**The biaxial strain in the (001) plane at which Ge2SiN4 (Cc) attains a given in-plane stress**

The biaxial strain in the (001) plane is sought at which Ge2SiN4 (Cc) has an in-plane stress of -11.95 GPa, within 1.00 GPa, using calculations with PBEsol in VASP 6.6.1. Runs could be performed at -2.4, -1.2, +1.2 and +2.4 % and at no other settings.

A first calculation at +2.4 % gives 10.13 GPa.
It is known that more stretching needs more tensile stress. As the current value is too high, the next run uses +1.2 % and gives 5.29 GPa.
By a linear estimate from the last two runs, the target lies at about -3.1 %. The nearest setting, -2.4 %, yields -11.59 GPa.
This lies within the tolerance, and the search ends after three runs.

All runs are collected in the table below, in chronological order.

| strain (%) | in-plane stress (GPa) |
|---|---|
| 2.4 | 10.13 |
| 1.2 | 5.29 |
| -2.4 | -11.59 |